**Searching crystals of space group Pmm2 that contain oxygen for a target band gap**

To identify which of 10 crystals of space group Pmm2 that contain oxygen has a band gap of 3.5 eV within 0.1 eV, we calculate the candidates one at a time with PBE in GPAW. The table below lists the formation energy of each candidate from earlier calculations.

| candidate | formation energy (eV/atom) |
|---|---|
| CaTi2PbO6 | -2.70 |
| Sr2TaBiO6 | -2.40 |
| RbTiSeO | -1.53 |
| ScTaPb2O6 | -2.33 |
| CrMoO6 | -1.65 |
| Sr2ZrHfO6 | -3.28 |
| SrTi2PbO6 | -2.71 |
| Zn2Cd2GeSnO8 | -1.36 |
| BaTi2PbO6 | -2.68 |
| Ba2ScTaO6 | -3.11 |

For crystals of space group Pmm2 that contain oxygen, earlier results link a higher formation energy to a smaller band gap in most cases, which directs the search.

We start with RbTiSeO, whose band gap comes out at 0.0 eV. This is too low, so we turn to a crystal with a lower formation energy: Sr2ZrHfO6, with -3.28 eV/atom, gives 3.5 eV. With this result, the search finds the crystal that matches the target of 3.5 eV.